Finding the biaxial strain in the (001) plane that gives In2SiGeO7 (Cm) a chosen effective hole mass

Which biaxial strain in the (001) plane gives In2SiGeO7 (Cm) an effective hole mass of 1.771 mₑ, within 0.010 mₑ? Calculations with PBEsol, carried out in GPAW, settle this. No settings other than -3, -2, -1 and 0 % can be run.

The first setting tried is 0 %. It gives 1.917 mₑ. The first run used an extreme setting, and its value was too high. Only settings on one side therefore remain. The next run uses −1 %. It gives 1.824 mₑ. A linear estimate based on the two most recent runs gives about −1.6 %. The nearest setting available is −2 %, and the result there is 1.776 mₑ. This result is within the tolerance. No further run is needed.